The aim is to find the biaxial strain in the (0001) plane that brings the density of TaCrSe2S2 (P3m1) to 6.76 g/cm³, within a tolerance of 0.02 g/cm³. The calculations are carried out with rev-vdW-DF2 in Quantum ESPRESSO. No settings other than -1.5, -0.75, 0, +0.75 and +1.5 % could be computed in this series.

Starting at 0 %, the calculation yielded 6.61 g/cm³. Since the value so far is too low and stretching a crystal usually lowers its density, the search continued with -1.5 %. This run gave 6.77 g/cm³. This result falls within the accepted tolerance around the target of 6.76 g/cm³. No further setting was tested. Interpolating between the runs, exactly 6.76 g/cm³ would be reached at about -1.406 %.